**Determination of the thickness of a film with (11-20) faces giving a set mean nearest-neighbour distance for HfTaN2 (P-6m2)**

Question: at which thickness of a film with (11-20) faces does the mean nearest-neighbour distance of HfTaN2 (P-6m2) reach 2.047 Å, within 0.005 Å? Answered by calculations with PBE in VASP. Runs can be made only at 4.6, 6.1, 7.6 and 9.1 Å.

First result, at 7.6 Å, is 2.121 Å. Above the target, with no direction known from a single run. Run 2, at 6.1 Å: 2.095 Å. Right direction, too short. Next run at 4.6 Å: 2.047 Å. The target is 2.047 Å, and this result is within the tolerance. Total: three runs.

Summary of runs in the sequence carried out:

```
thickness (Å)	mean nearest-neighbour distance (Å)
7.6	2.121
6.1	2.095
4.6	2.047
```